### Adjusting the biaxial strain in the (0001) plane to reach a set density in SiS2 (CdI2 type)

Using HSE06+D3 in VASP, we determined the biaxial strain in the (0001) plane required for the density of SiS2 (CdI2 type) to equal 2.723 g/cm³ within 0.010 g/cm³. Runs are available at -1.5, 0, +1.5 and +3 % and at no other settings.

An initial calculation at 0 % returned 2.792 g/cm³. The next setting, +1.5 %, was selected on physical grounds: the value so far was too high, and stretching a crystal usually lowers its density. This run gave 2.724 g/cm³. With this value inside the tolerance, the search was concluded.